Target: a transverse strain of −0.11 % ± 0.03 % for SiGeO4 (P2_1/c), by adjusting the strain along [100] under uniaxial stress. Calculations: PET-OMAD-S, UPET. Runs are only possible at the settings -1, -0.5, +0.5 and +1 %.

Starting at −1 %, the result is 0.27 %. The current result is too high, and a crystal that is stretched in one direction usually shrinks across it. The search therefore moves to −0.5 % and obtains 0.13 %. A straight line through the last two runs reaches the target at about +0.36 %. The nearest available setting is +0.5 %, which gives −0.13 %. The result lies within the tolerance, and the search ends after three runs.